The question addressed here is which of 10 crystals of the CsCl type has a volume per atom of 26.91 Å³, within 0.60 Å³. The volume per atom is calculated with BLYP+D4 in VASP, one candidate at a time. The table below lists the candidates together with their mean atomic masses, which are already known.

```
candidate,mean atomic mass (u)
AlFe,41
TlBr,142
TiCo,53
PbSe,143
AlNi,43
InPd,111
CuPd,85
MgB,18
AlRu,64
BiS,121
```

Among crystals of the CsCl type, a higher mean atomic mass has mostly gone with a larger volume per atom in earlier results, and the search makes use of this.

A first calculation for CuPd yields 13.58 Å³. Since the value is too low, a candidate with a higher mean atomic mass follows, namely PbSe with 143 u. The calculation gives 27.05 Å³. Having reached the target after two runs, the search ends with this crystal.